Question: which of 12 crystals that contain ruthenium reaches a density of 7.110 g/cm³, within 0.300 g/cm³? Candidates are taken one by one and calculated with PBEsol in VASP.

For every candidate the mean atomic mass is known in advance. It is given in the table below.

```
candidate,mean atomic mass (u)
Ni3Pt2Ru3 (P4mm),108.68
HfNbRu2Mo4 (P4/mmm),107.17
Ir3RuSe8 (R-3),109.12
MgRu (WC type),62.69
PdRu (P4/mmm),103.75
La2ScRuO6 (P4/mmm),51.98
Hf2NiRu (P4/mmm),129.19
TaNbRu9W (P3m1),113.94
Al5Ni2AgRu (Pmm2),51.25
Co3Ir4Ru (P2),130.84
RuTe2 (Pa-3),118.76
TaNbRu2 (P4mm),119.00
```

The choice is guided by a trend seen earlier for crystals that contain ruthenium. Those with a higher mean atomic mass mostly show a higher density. The search begins with TaNbRu9W, whose density is 13.352 g/cm³. The result is too high. We move to a crystal with a lower mean atomic mass, MgRu (62.69 u), which gives 6.954 g/cm³. So this crystal meets the target 7.110 g/cm³, and no further candidates need to be checked.